### Finding the shear strain between [001] and [100] that gives MgH2 (rutile) the wanted minimum direct gap

At what shear strain between [001] and [100] does the minimum direct gap of MgH2 (rutile) come to 4.16 eV (within 0.01 eV)? To find out, we ran LDA calculations in FLEUR. These calculations start from structures that had already been relaxed with PBEsol. The available settings are 0, +2.25, +4.5 and +6.75 %, and no others can be run.

At 0 %, the first calculation gives 4.27 eV. With the first run at one end of the range and its value too high, the remaining choices all lie on one side. Running +2.25 % gives 4.24 eV. A straight line through the last two runs reaches the target at about +8.3 %. The nearest available setting is +6.75 %, which gives 4.07 eV. From a straight line through the last two points, the target should be at roughly +4.4 %. At +4.5 %, the nearest setting, we get 4.16 eV. The target of 4.16 eV is met within the tolerance, and the search ends here.

Every run from the steps above, in order:

```
strain (%)  minimum direct gap (eV)
0                              4.27
2.25                           4.24
6.75                           4.07
4.5                            4.16
```